Looking through sheets that contain aluminium for a suitable electron affinity

The question here is which of 9 sheets that contain aluminium has an electron affinity of 4.51 eV, within 0.04 eV. The electron affinity is calculated one candidate at a time with LDA in GPAW.

Earlier calculations give the mean nearest-neighbour distance for every candidate, as shown in the following table.

| candidate | form | mean nearest-neighbour distance (Å) |
|---|---|---|
| Al4Te2SeS | single layer | 2.44 |
| LiAlI4 | single layer | 2.74 |
| AlSb | single layer | 2.52 |
| Al2SeS | 2 layers | 2.36 |
| AlAs | single layer | 2.33 |
| AlTe | single layer | 2.59 |
| AlSe | 4 layers | 2.43 |
| AlP | single layer | 2.25 |
| AlN | single layer | 1.79 |

The choice of candidates was guided by a trend seen in earlier results for sheets that contain aluminium: those with a larger mean nearest-neighbour distance mostly have a larger electron affinity.

The search starts with Al4Te2SeS, which gives 4.20 eV. The result lies below the target, so AlTe is tried next, as its mean nearest-neighbour distance is larger (2.59 Å). It gives 3.54 eV. The result for AlTe moved away from the target, against the rule of thumb, so the mean nearest-neighbour distance is not all that counts. The search goes on from here. Since the result is below the target, a crystal with a larger mean nearest-neighbour distance is chosen next. This is LiAlI4, whose mean nearest-neighbour distance is 2.74 Å, and it gives 4.53 eV. LiAlI4 meets the target with 4.53 eV, after three runs.